Which of 15 crystals that contain sodium has a band gap of 1.6 eV, within 0.3 eV? We calculate the band gap for one candidate at a time, using G0W0@PBE in VASP. The structures used here come from an earlier relaxation with PBE.

For each candidate, the mean atomic mass is known in advance. The values are listed here.

```
candidate	structure	mean atomic mass (u)
NaTi2BiO6	P4mm	42.37
RbNaF2	R-3m	36.61
NaLiS2	P6_3/mmc	23.51
NaBe2BO3F2	R32	15.31
Na3VAs2Cl2	Fmm2	42.58
NaLiSe2	P6_3/mmc	46.97
Na2LiC3N3O3	Cm	14.91
NaHf2BiO6	P4mm	68.49
NaAlH4	I4_1/a	9.00
Na2Bi2TeS3	Cm	85.97
Na3LiCl4	Pm-3m	27.21
NaLaZr2O6	P4/mmm	44.03
NaLiTa2O4	P-3m1	56.98
Na3LiBr4	P-43m	49.44
KNaNbSbO6	F-43m	37.27
```

Earlier results for crystals that contain sodium show a trend. Those with a higher mean atomic mass mostly have a smaller band gap. I used this to choose the next candidate.

We start with RbNaF2. The result is 9.1 eV.

Since the result is too high, we look for a higher mean atomic mass. Na2Bi2TeS3 has 85.97 u. Its result is 1.7 eV.

This is within the tolerance of the target. So this is the crystal we were looking for.